At what isotropic strain does the volume per atom of HfS2 (CdI2 type) reach 23.25 Å³ within 0.10 Å³? Runs with PBE+D3(BJ) in the unnamed plane-wave code settle this. Calculations are available only at -3, -2.5, -2, -1.5, -1, -0.5, 0, +1.5, +2 and +2.5 %, so the answer must be chosen from these settings.

The search begins at 0 % with a value of 21.65 Å³. The value so far is too low. Since a stretched lattice has more volume per atom, the next run uses +2 %, which gives 22.97 Å³. A straight line through the two latest results gives about +2.42 % for the target. The nearest available setting, +2.5 %, yields 23.31 Å³. This agrees with the target of 23.25 Å³ within the tolerance, so the search ends after three runs.